Finding the pressure for a set volume per atom in Ba2ZnMoO6 (Fm-3m)

Runs with PBEsol in the unnamed plane-wave code determine the pressure at which Ba2ZnMoO6 (Fm-3m) has a volume per atom of 11.94 Å³, within 0.06 Å³. Only the settings 0, 4, 8, 12 and 16 GPa are available for this search.

The search begins at 0 GPa, which yields 13.09 Å³. The current value is too high. It is known that pressure lowers the volume per atom. This points the search to 4 GPa, and the run there gives 12.75 Å³.

A linear estimate from the last two runs puts the target near 13.5 GPa. The run at 12 GPa, the closest setting available, gives 12.19 Å³. By a linear estimate from the last two runs, the target lies at about 15.6 GPa. At the nearest setting, 16 GPa, the result is 11.96 Å³. This meets the target of 11.94 Å³ within the tolerance, so no further run follows.